Here is the question. Which of these 11 crystals that contain bismuth has a formation energy of -1.2591 eV/atom, within 0.0700 eV/atom? We calculate the formation energy one candidate at a time, with PBEsol in VASP. First, the known values. Earlier calculations give each candidate's mean nearest-neighbour distance, as listed here.

| candidate | mean nearest-neighbour distance (Å) |
|---|---|
| NdYAu2Bi4 (P4mm) | 3.10 |
| MgZnBi4O12 (Pm) | 2.09 |
| Ba2TaBiO6 (R-3) | 2.17 |
| PbBi2Te4 (I-4m2) | 3.11 |
| TiFe2BiO6 (R3) | 1.98 |
| SrHfBi6 (P4/mmm) | 3.32 |
| Al2Ga3Bi3O12 (R3) | 1.96 |
| KCrBi2O7 (C2) | 1.99 |
| TaNbBiAs (Cm) | 2.66 |
| Tl2AgBiCl6 (Fm-3m) | 2.83 |
| Ba2Ca2BiPS (I4mm) | 2.94 |

Earlier results for crystals that contain bismuth show a trend. Those with a larger mean nearest-neighbour distance mostly have a higher formation energy. We use this to guide the choice.

1. We calculate MgZnBi4O12 first and get -1.0723 eV/atom.
2. The value is above the target. Next comes a crystal with a smaller mean nearest-neighbour distance: Al2Ga3Bi3O12, at 1.96 Å. Its result is -1.9023 eV/atom.
3. The last two results define a straight line. That line reaches the target near a mean nearest-neighbour distance of 2.06 Å. So we take KCrBi2O7, at 1.99 Å, and get -1.2881 eV/atom.

That is close enough to the target. This crystal is the one, and it took three runs to find.